# Finding the biaxial strain in the (001) plane at which MgHgSe2 (Pm) has the desired volume per atom

The question is at which biaxial strain in the (001) plane the volume per atom of MgHgSe2 (Pm) reaches 27.44 Å³, within 0.02 Å³. I answered it with PET-OMat-S+D3(BJ) calculations in UPET 0.3.1. Only -0.5, 0, +0.5 and +1 % are available as settings for the runs.

I started at 0 %, which gives 27.59 Å³. So far the value is too high. The next setting follows from the fact that stretching a crystal usually gives it more volume, which points to -0.5 %. Its result is 27.45 Å³. With this result inside the tolerance, the search is complete after two runs.